The question is at which biaxial strain in the (0001) plane the minimum direct gap of PbSbAsO6 (P312) reaches 3.23 eV, within 0.03 eV. Calculations with HSE06@PBE in GPAW 26.7.0 provide the answer. Before the calculations, the structures were relaxed with PBE. Calculations are available only at -1, 0, +1 and +2 %, so the search is confined to these settings.

At 0 %, the initial run yields 3.58 eV. The value is too high, but the direction of the required change is not yet known. A calculation at +2 % gives 3.23 eV. This is close enough to the target of 3.23 eV, and the search ended after two runs.